### Strain along [1-100] under uniaxial stress as a means of setting the transverse strain of Sc3InN4 (R-3m)

This page records a search for the strain along [1-100] under uniaxial stress that brings the transverse strain of Sc3InN4 (R-3m) to -0.172 % (tolerance 0.030 %), using PBE as implemented in Quantum ESPRESSO. Only the following settings can be computed: -1.5, -0.75, +0.75 and +1.5 %.

At -0.75 %, the initial calculation yields 0.157 %. The result up to this point is too high. Given that a crystal that is stretched in one direction usually shrinks across it, the setting +0.75 % is taken next, and it gives -0.156 %. The tolerance is satisfied with this run, which concludes the search after two runs.